# Screening crystals of space group R3m for a chosen net spin moment per atom

Here is a search problem. Which of these 10 crystals of space group R3m has a net spin moment per atom of 1.333 μB to within 0.040 μB? We answer it with FLEUR at the PBE level, one candidate after another. For each candidate, the density of states near the Fermi level is known from earlier calculations and is shown in the table.

```json
[
  {"candidate": "CrTlS2", "DOS within 0.2 eV of the Fermi level (states/eV per atom)": 0.394},
  {"candidate": "RuBiO3", "DOS within 0.2 eV of the Fermi level (states/eV per atom)": 0.518},
  {"candidate": "CoCuAg2", "DOS within 0.2 eV of the Fermi level (states/eV per atom)": 0.709},
  {"candidate": "HfTi2Cr2N5", "DOS within 0.2 eV of the Fermi level (states/eV per atom)": 0.358},
  {"candidate": "Mn2NiCuSb2", "DOS within 0.2 eV of the Fermi level (states/eV per atom)": 0.343},
  {"candidate": "AlCoAg", "DOS within 0.2 eV of the Fermi level (states/eV per atom)": 0.668},
  {"candidate": "Co2Cu2Ag", "DOS within 0.2 eV of the Fermi level (states/eV per atom)": 0.915},
  {"candidate": "ZrTi2Cr2N5", "DOS within 0.2 eV of the Fermi level (states/eV per atom)": 0.360},
  {"candidate": "Mn2CoCuSb2", "DOS within 0.2 eV of the Fermi level (states/eV per atom)": 0.283},
  {"candidate": "Mn2FeCuSb2", "DOS within 0.2 eV of the Fermi level (states/eV per atom)": 0.432}
]
```

To choose the next candidate, we use a trend from earlier results for crystals of space group R3m: where the density of states near the Fermi level is higher, the net spin moment per atom is mostly smaller.

The first candidate is HfTi2Cr2N5. Its net spin moment per atom comes out as 0.415 μB. Since the result is too low, Mn2CoCuSb2 comes next. Its density of states near the Fermi level of 0.283 states/eV per atom is lower. The calculation gives 1.333 μB. That matches the target of 1.333 μB, so the search ends with this crystal.